## Pressure as a control on the minimum direct gap of Al2Ga2Se3S (P3m1)

Using rev-vdW-DF2 in Quantum ESPRESSO, the pressure is varied until the minimum direct gap of Al2Ga2Se3S (P3m1) lies within 0.01 eV of 1.38 eV. Runs are possible at 0, 1, 3 and 4 GPa only, so the answer has to be one of these settings.

The search begins at 3 GPa, with a result of 1.33 eV. Since the value is below the target and a single run gives no direction, a second run follows at 0 GPa, giving 1.23 eV.

A straight line through the last two runs reaches the target at about 4.5 GPa. The nearest available setting is 4 GPa, which gives 1.38 eV. That result lies close enough to 1.38 eV, so no further run is needed.